I searched 14 crystals that contain gallium for one with a maximum zone-centre phonon frequency without LO shift of 318.0 cm⁻¹, allowing 20.0 cm⁻¹ either way. The maximum zone-centre phonon frequency without LO shift of each candidate came from a separate LDA calculation in VASP. Earlier calculations give the volume per atom for every candidate, listed here:

| candidate | volume per atom (Å³) |
|---|---|
| GaInAsP (R3m) | 23.456 |
| GaAlP2 (P3m1) | 19.897 |
| Ga2PN (P-4m2) | 14.998 |
| La2ScGaO6 (P4/mmm) | 12.019 |
| GaIn3S4 (I-42m) | 22.341 |
| GaAlN2 (P-6m2) | 10.241 |
| LuGaO3 (R3c) | 10.846 |
| GaN (wurtzite) | 11.091 |
| GaN (zinc blende) | 11.095 |
| Al4GaAs5 (Imm2) | 22.417 |
| GaAlAs2 (Pmc2_1) | 22.302 |
| AlGaIn2O6 (Cm) | 10.965 |
| SrGa2 (P6/mmm) | 24.026 |
| AlGaIn2Sb4 (P-4m2) | 30.869 |

A helpful pattern from earlier work on crystals that contain gallium is that those with a larger volume per atom mostly have a lower maximum zone-centre phonon frequency without LO shift. We can use that to decide which candidate to try. For the first run I took GaN (wurtzite), and the result is 697.7 cm⁻¹. That is too high, so the next candidate should have a larger volume per atom: SrGa2, with a volume per atom of 24.026 Å³. It gives 233.3 cm⁻¹. The last two results, joined by a straight line, reach the target at a volume per atom near 21.667 Å³. GaAlAs2 is the nearest remaining candidate, at 22.302 Å³, and comes out at 365.6 cm⁻¹. A straight line through the last two results puts the target at a volume per atom of about 22.922 Å³. Of the crystals left, Al4GaAs5 comes nearest (22.417 Å³), and it gives 366.7 cm⁻¹. Against expectation, the result for Al4GaAs5 is further from the target. The volume per atom is evidently not the whole story, so the search continues. We are too high. A crystal with a larger volume per atom should help. GaInAsP has 23.456 Å³ and gives 322.4 cm⁻¹. This crystal is the answer, since its result is within the tolerance of the target.